The task is to find which of 12 crystals that contain aluminium has a longitudinal speed of sound of 5.381 km/s, within 0.100 km/s. The longitudinal speed of sound is calculated for one candidate at a time with MACE-MPA-0 in MACE 0.3.16.

For each candidate, the volume per atom from earlier calculations is given in the following table.

```
candidate,structure,volume per atom (Å³)
Al3InSe6,Cm,24.220
LuScAl2O6,R3,10.634
Al2CuIr,P4/mmm,13.382
LuSc3AlN5,R3m,11.267
LaScAl2O6,P4/mmm,10.369
LaLu2AlO6,Pmn2_1,13.326
NbAl2SbO8,Cm,12.228
Al3CoNiPt,C2/m,12.842
AlNiRu,Cmcm,12.919
Al8Co4Ni2PtRh,I4/mmm,12.285
AlGa4In3O12,R3,10.965
Sc3Al3Ga5BN12,P31m,11.488
```

The selection relies on a trend seen in earlier results for crystals that contain aluminium: a larger volume per atom mostly accompanies a lower longitudinal speed of sound. The search begins with Sc3Al3Ga5BN12, which gives 7.154 km/s. As the result lies above the target, Al2CuIr is chosen next for its larger volume per atom of 13.382 Å³. It yields 5.297 km/s. This lies within the tolerance, which identifies this crystal as the one sought.